Target formation energy among crystals of space group Cmcm

The aim was to find which of 11 crystals of space group Cmcm had a formation energy of -0.981 eV/atom, within 0.090 eV/atom. The formation energy was calculated for one candidate at a time with PBEsol in Quantum ESPRESSO.

The candidates, with their mean nearest-neighbour distance from earlier calculations, were as follows.

```
candidate  mean nearest-neighbour distance (Å)
AgBiTeCl2                               2.7885
YMgRu                                   2.7547
CsCu2Cl3                                2.4764
SiO2                                    1.6078
AlSb                                    2.7961
WMoO5                                   1.8650
InPO4                                   1.6330
AlFeCo2                                 2.4196
VPb3N3                                  2.0916
LaMg2Ni                                 2.7563
TiFeO3                                  1.9920
```

For crystals of space group Cmcm, a larger mean nearest-neighbour distance had mostly gone with a higher formation energy in earlier results, and this was used to decide which candidate to try.

For AlSb, the first candidate, the formation energy came out as 0.002 eV/atom.

Too high, so the search moved to a smaller mean nearest-neighbour distance, choosing CsCu2Cl3 at 2.4764 Å. It gave -1.002 eV/atom.

This crystal met the target within the tolerance, so the search ended here.